Search for a given ionisation energy among single layers

The aim is to identify, among 11 single layers, a crystal whose ionisation energy is 6.097 eV within 0.060 eV. Calculations with HSE06 in VASP are performed on one candidate at a time. The crystal structures used in these calculations had previously been relaxed with PBE.

The table below lists the band gap of every candidate, taken from earlier calculations.

| candidate | band gap (eV) |
|---|---|
| Bi6Te6SeS2 | 1.486 |
| TiSe2 | 1.478 |
| ZnSe | 0.916 |
| BiSbI2Br4 | 3.106 |
| MgO | 4.254 |
| ZnS | 3.833 |
| BN | 5.633 |
| ZnO | 2.210 |
| GeP | 2.341 |
| PtTe2 | 1.139 |
| CdSnI4 | 2.727 |

The choice of candidates rests on earlier findings for single layers, according to which their band gaps and ionisation energies mostly increase together.

The search begins with PtTe2, for which the calculation gives 5.144 eV. The value lies below the target. The next candidate is therefore BiSbI2Br4, with a larger band gap of 3.106 eV, and its calculation yields 7.173 eV. A straight line through the last two results places the target at a band gap of about 2.063 eV. Among the remaining candidates, ZnO comes nearest, with 2.210 eV, and gives 5.226 eV. A linear estimate from the last two results puts the target near a band gap of 2.611 eV. Of the candidates still available, CdSnI4, at 2.727 eV, is closest, and its calculation yields 6.317 eV. The last two results, taken along a straight line, suggest a band gap near 2.623 eV. Among those not yet calculated, GeP comes closest at 2.341 eV. Its result is 6.083 eV. The result matches the target of 6.097 eV, so this crystal is the one sought, found after five runs.